## The minimum direct gap of crystals that contain magnesium and the search for a wanted value

The task is to find one of 12 crystals that contain magnesium whose minimum direct gap is 3.7 eV, within 0.1 eV. The minimum direct gap is obtained from calculations with HSE06 in VASP, made for a single candidate at a time. The crystal structures used here had been relaxed beforehand with PBE.

For guidance we have the mean atomic mass of each candidate, which is known in advance and given in the following table.

| candidate | structure | mean atomic mass (u) |
|---|---|---|
| Mg2ZnS3 | P3m1 | 35 |
| MgTiO3 | cubic perovskite | 24 |
| Mg2Zn3Se5 | R3m | 64 |
| MgZn3Cd2O6 | P3m1 | 45 |
| Li2MgI4 | P-42m | 78 |
| SrMgCl4 | P4/mmm | 42 |
| MgCd2Te3 | I-4m2 | 105 |
| MgZn2Te3 | P3m1 | 90 |
| Mg4Se3O | R3m | 44 |
| Mg3ZnO4 | R-3m | 25 |
| MgO | wurtzite | 20 |
| Mg2PI | P3m1 | 52 |

Earlier results for crystals that contain magnesium show that those with a higher mean atomic mass mostly have a smaller minimum direct gap. This guides the choice among the candidates.

1. Taking Mg4Se3O as the first candidate, we obtain a minimum direct gap of 2.3 eV.
2. To raise the result, a crystal with a lower mean atomic mass is chosen, namely MgO at 20 u, and it yields 5.0 eV.
3. The last two results, read as a straight line, place the target at a mean atomic mass of about 32 u. This points to Mg2ZnS3, the nearest of the remaining candidates at 35 u, which gives 3.7 eV.

At 3.7 eV, the result for Mg2ZnS3 falls within the tolerance, and no further candidates need to be calculated.